At which biaxial strain in the (100) plane does the band gap of TaNbO5 (Pmm2) come to 2.16 eV, within 0.02 eV? The question is addressed by calculations with PBE, carried out in Quantum ESPRESSO. Because the runs were restricted to -2, -1, 0, +1 and +2 %, intermediate settings are not considered here.

A first calculation is made at 0 % and gives 2.06 eV. A second run at +1 % serves to find the direction, as the first value is too low. This run yields 2.15 eV. With this value inside the tolerance, no further runs are needed.